A target ionisation energy among sheets that contain zirconium

The search covers 10 sheets that contain zirconium and looks for an ionisation energy of 7.2 eV, allowing 0.1 eV. Candidates are calculated singly with LDA, using GPAW. Before these calculations, the crystal structures had been relaxed with a different method, r2SCAN+D3(BJ).

As a starting point, the workflow draws on earlier calculations of the band gap, listed here for every candidate.

| candidate | form | band gap (eV) |
|---|---|---|
| ZrHf2Se6 | 2 layers | 0.3 |
| ZrHfSn2S8 | single layer | 1.2 |
| ZrHfSe2S2 | single layer | 0.6 |
| ZrSn3S8 | 2 layers | 0.6 |
| Zr2Se3S | single layer | 0.4 |
| ZrPbBr6 | single layer | 2.6 |
| ZrHfSe3S | 3 layers | 0.4 |
| ZrSeS | single layer | 0.7 |
| Zr2HfSe6 | 4 layers | 0.3 |
| ZrSn3Se8 | 2 layers | 0.2 |

Since, among sheets that contain zirconium, the ionisation energy has mostly been higher where the band gap is larger, the workflow takes this into account when choosing the next candidate.

Beginning with ZrHfSe3S, the workflow obtains an ionisation energy of 5.9 eV.

Since the result lies below the target, a crystal with a larger band gap is taken next: ZrPbBr6, at 2.6 eV, which gives 7.2 eV.

This crystal satisfies the target within the tolerance, which ends the search after two runs.